**Screening crystals of space group P-4m2 for a target maximum zone-centre phonon frequency without LO shift**

One at a time, candidates from 10 crystals of space group P-4m2 are calculated with LDA in VASP, until one shows a maximum zone-centre phonon frequency without LO shift of 441.8 cm⁻¹ within 20.0 cm⁻¹.

For each candidate, the mean nearest-neighbour distance is already known from earlier calculations:

| candidate | mean nearest-neighbour distance (Å) |
|---|---|
| B2PN | 1.7172 |
| SiGe2Sn | 2.4624 |
| HgCdSe2 | 2.6165 |
| ZrHfSe4 | 2.6444 |
| In2PN | 2.2746 |
| MgHgSe2 | 2.5685 |
| SiGeS4 | 2.1928 |
| GaAlN2 | 1.8956 |
| ZrHfO4 | 2.0629 |
| ZrHfS4 | 2.5112 |

For crystals of space group P-4m2, earlier results suggest that the maximum zone-centre phonon frequency without LO shift is mostly lower where the mean nearest-neighbour distance is larger. The choice of candidates follows this trend. The first candidate is GaAlN2, with a maximum zone-centre phonon frequency without LO shift of 703.9 cm⁻¹. That is too high, so a crystal with a larger mean nearest-neighbour distance comes next: In2PN, whose mean nearest-neighbour distance is 2.2746 Å. It gives 443.3 cm⁻¹. In2PN meets the target with 443.3 cm⁻¹. The search took two runs.